I want to find which of the 12 crystals of three elements reaches a shear modulus of 66.31 GPa, within 3.00 GPa. To answer this I calculate one candidate at a time with MACE-MPA-0+D3(BJ) in MACE.

The table below lists the volume per atom of each candidate from earlier calculations.

```
candidate  structure  volume per atom (Å³)
Lu4S5O            C2                  21.0
K8SeO3         Pm-3m                  25.4
TiZnO3          C2/m                  11.5
In8As7P        I-42m                  28.3
Ce3HfO8         C2/m                  12.7
WMo2Se6           Cm                  20.3
ZnHgSe2          R3m                  26.0
Al2CdTe4      spinel                  28.8
ZrHf4S10        C2/m                  21.7
MgGeO3          R-3c                  11.0
TaPO4           Cmmm                  10.0
La3Sc2N5        C2/m                  15.2
```

Earlier results for crystals of three elements show that those with a larger volume per atom mostly have a lower shear modulus. This relation guides the choice among the candidates.

The first candidate is ZrHf4S10, with a shear modulus of 25.28 GPa.

Below the target, so next comes TiZnO3, whose volume per atom is smaller at 11.5 Å³. It gives 69.80 GPa.

The straight line through the last two results meets the target near a volume per atom of 12.3 Å³, so I ran Ce3HfO8, whose volume per atom of 12.7 Å³ is the closest left. It gives 66.44 GPa.

That is within tolerance of the target, so this is the crystal the search was for.